The task is to identify which of 11 crystals of space group R3c has a Young's modulus of 111 GPa, within 9 GPa. The Young's modulus is calculated with PBEsol in VASP 6.6.1, one candidate at a time.

For each candidate, the formation energy is available from earlier calculations. The values are as follows.

| candidate | formation energy (eV/atom) |
|---|---|
| Au3AsS3 | -0.062 |
| AlInO3 | -2.362 |
| LuYO3 | -3.718 |
| MgSiO3 | -2.771 |
| AlInS3 | -0.814 |
| AlGaS3 | -0.834 |
| LiNbO3 | -2.679 |
| ZrZnO3 | -2.641 |
| AlInSe3 | -0.622 |
| Au3PS3 | -0.049 |
| HfCdO3 | -2.613 |

Among crystals of space group R3c, a higher formation energy has in earlier results mostly gone with a lower Young's modulus, and the selection is guided accordingly.

The first calculation, for ZrZnO3, gives 183 GPa. The value is above the target. A higher formation energy is therefore sought, and AlInO3 (-2.362 eV/atom) is calculated next, giving 257 GPa. Contrary to expectation, the result for AlInO3 moves away from the target. Since the formation energy does not account for everything, the search is continued. Since the result is too high, the search moves to a higher formation energy. The candidate AlInSe3, whose formation energy is -0.622 eV/atom, gives 76 GPa. A linear estimate from the two latest results gives a formation energy of approximately -0.958 eV/atom. Of the candidates not yet calculated, AlGaS3 lies nearest at -0.834 eV/atom, and it yields 116 GPa. It is thus the crystal that was sought, and the search ends here.